The minimum direct gap of HfS2 (CdI2 type) as a function of biaxial strain in the (0001) plane, and where it hits the target

At which biaxial strain in the (0001) plane does the minimum direct gap of HfS2 (CdI2 type) reach 1.74 eV, within 0.01 eV? We answer this with PBE+D3(BJ) calculations in GPAW 26.7.0. Only the settings -1.5, -1, -0.5 and 0 % are available, so the search is limited to these values.

At -0.5 %, the first result is 1.77 eV. Since the value is too high and one run cannot tell the direction, we also run at 0 %. The result is 1.78 eV. The value moved away from the target, so we turn around and try -1 %. The result is 1.74 eV. This meets the target of 1.74 eV within the tolerance. The search is complete.